**Search for a target lattice thermal conductivity at 300 K among crystals of space group Imm2**

To identify which of 9 crystals of space group Imm2 has a lattice thermal conductivity at 300 K of 154 W/(m K) within 2 W/(m K), we compute the lattice thermal conductivity at 300 K of individual candidates sequentially with PET-OMAD-S in UPET.

Previously calculated values of the Debye temperature are available for all candidates and are reported in the table that follows.

| candidate | elastic Debye temperature (K) |
|---|---|
| B3SbAsP | 590 |
| AlIn2As3 | 258 |
| Si9Sn | 460 |
| Si9Ge | 522 |
| ZnCdHgTe3 | 162 |
| Si9Pb | 405 |
| AlIn2Sb3 | 215 |
| Ga5SbAs4 | 298 |
| Cd2HgSeS2 | 178 |

As earlier results for crystals of space group Imm2 show, candidates whose Debye temperature is higher usually have a lattice thermal conductivity at 300 K that is higher as well. The search is steered by this trend.

The search starts with Si9Ge, which gives 43 W/(m K). This result is too low, so a crystal with a higher Debye temperature is chosen next: B3SbAsP, with a Debye temperature of 590 K. It gives 154 W/(m K). This crystal is therefore the one sought, and the search ends after two runs.